The question addressed here is which of 11 crystals that contain aluminium has an elastic constant C11 of 149.72 GPa, within 4.00 GPa. The elastic constant C11 is calculated with PBEsol+D3(BJ) in SIESTA, one candidate at a time.

Earlier calculations provide the formation energy for each candidate, as given in the following table.

| candidate | formation energy (eV/atom) |
|---|---|
| AlHgAsSe (R3m) | −0.319 |
| Al2SbAs (R3m) | −0.176 |
| AlGaPN (R3m) | −0.587 |
| Al2SeS (R3m) | −0.774 |
| Al5As2P3 (I-4m2) | −0.451 |
| ZnAlAsSe (R3m) | −0.448 |
| Al2PN (P3m1) | −0.774 |
| LuAl3O6 (R3) | −3.359 |
| AlSb (zinc blende) | −0.044 |
| AlIn5P6 (P3m1) | −0.183 |
| Al3P2N (P3m1) | −0.598 |

Among crystals that contain aluminium, a higher formation energy has mostly gone with a lower elastic constant C11 in earlier results, and the search makes use of this.

The first candidate is AlGaPN, whose elastic constant C11 comes out as 191.74 GPa.

The result lies above the target. Moving to a higher formation energy, the next candidate is Al2SbAs, at −0.176 eV/atom, and it gives 115.63 GPa.

A straight line through the last two results puts the target at a formation energy of about −0.360 eV/atom. Of those left, AlHgAsSe comes nearest (−0.319 eV/atom), and it gives 98.66 GPa.

The result for AlHgAsSe moved away from the target, contrary to the rule of thumb, so the formation energy is evidently not the only factor. The search continues. As the value falls short of the target, the next candidate is chosen with a lower formation energy. This is Al5As2P3 (−0.451 eV/atom), which yields 149.27 GPa.

Having reached the target after four runs, the search ends with this crystal.